A density of 6.812 g/cm³, within 0.040 g/cm³, was sought for ZrPtAs2Cl2 (P2/m) by varying the pressure. All runs were performed with r2SCAN+D3(BJ) in VASP 6.6.1. Calculations can be performed only at the following settings: 0, 1.5, 3, 4.5 and 6 GPa.

Initially, a value of 6.434 g/cm³ was obtained at 0 GPa.

The result up to this point was too low. This, together with the fact that pressure raises the density, led to 3 GPa being calculated next, and 6.790 g/cm³ was obtained. The value agrees with the target of 6.812 g/cm³ within the tolerance, and the search was therefore stopped after two runs.